At which share of Ir replaced by Co does the maximum atomic spin moment of InFe3Ir4 (Pmmm) reach 2.90 μB, within 0.01 μB? Calculations with PBEsol in VASP answer this. Only the settings 0, 25, 50, 75 and 100 % are available for a run, and the search stays within them.

At 100 %, the first calculation yields 2.80 μB. The search starts at the end of the available range, but the value there is too low. As a result, every remaining candidate lies on one side, and 75 % comes next. It yields 2.85 μB.

A straight line through the last two runs reaches the target at about 50 %. The nearest available setting is 50 %, and it gives 2.89 μB. This lies within the tolerance, so the search stops after three runs.

All runs from the steps above appear in the table below, in the sequence in which they take place.

```
share replaced (%)  max. spin moment of an atom (μB)
100                                             2.80
75                                              2.85
50                                              2.89
```